**Screening crystals of three elements for a chosen mean nearest-neighbour distance**

Task: find which of 14 crystals of three elements had a mean nearest-neighbour distance of 2.4034 Å, within 0.0400 Å. The mean nearest-neighbour distance was calculated with PBE+D3(BJ) in CP2K 2026.2, one candidate at a time. The table gives the known mean atomic mass of every candidate.

| candidate | structure | mean atomic mass (u) |
|---|---|---|
| In2SbAs | P-4m2 | 106.58 |
| Cu2AsCl | P3m1 | 59.37 |
| Ga2AsP | P3m1 | 61.34 |
| CuAuSn8 | C222 | 121.02 |
| InCuO | C2/c | 64.79 |
| LiBiBr4 | C2/m | 89.26 |
| SnSiO4 | Pmmm | 35.13 |
| Ga2InAs3 | I-4m2 | 79.84 |
| Sn2SeS3 | P3m1 | 68.76 |
| AuBiBr4 | Cmmm | 120.93 |
| Al2AsP | R3m | 39.96 |
| In4SbP3 | I-42m | 84.25 |
| GaAlN2 | R3m | 31.18 |
| ZnGeN2 | P-6m2 | 41.51 |

For crystals of three elements, earlier results showed mean atomic mass and mean nearest-neighbour distance rising together: where the mean atomic mass was higher, the mean nearest-neighbour distance was mostly larger as well. The candidates were chosen accordingly.

Run 1 was on SnSiO4. The mean nearest-neighbour distance came to 1.8902 Å. Too low, so a crystal with a higher mean atomic mass was taken next: In4SbP3 (mean atomic mass 84.25 u). It gave 2.5951 Å. Linear estimate from the last two results: target at a mean atomic mass of about 70.89 u. Closest remaining candidate was Sn2SeS3 (68.76 u). Result: 2.6291 Å. Sn2SeS3 went the wrong way, against the rule of thumb. The mean atomic mass evidently did not decide the result alone. Continued. To bring the value down toward the target, a lower mean atomic mass was tried: ZnGeN2, at 41.51 u, which gave 1.8899 Å. From a straight line through the last two points, the target lay at a mean atomic mass of about 60.44 u. Ga2AsP, at 61.34 u, was the closest match left, and it gave 2.3940 Å. That matched the target of 2.4034 Å within the tolerance, and the search among crystals stopped here.